The question is at which biaxial strain in the (111) plane the mean nearest-neighbour distance of NaF (rock salt) comes to 2.3140 Å, within 0.0010 Å. The runs use PBEsol in ABINIT 10.8.3. Only the settings -0.75, 0, +0.75 and +1.5 % can be computed.

First run at -0.75 %. Result: 2.3066 Å.

The value so far is too low. Since stretching a crystal usually moves its atoms apart, the next setting is 0 %. It gives 2.3140 Å. This is close enough. The search stops.